At which biaxial strain in the (001) plane does the volume per atom of AlHO2 (Pmn2_1) reach 7.302 Å³, within 0.030 Å³? r2SCAN+rVV10 calculations in VASP answer this. Only -1.5, 0, +1.5 and +3 % are available as settings for the runs.

We start at 0 % and obtain 6.962 Å³. The current result is too low. We use the fact that stretching a crystal usually gives it more volume and choose +3 % as the next setting. This run gives 7.297 Å³. The result meets the target 7.302 Å³ within the tolerance, and we stop here after two runs.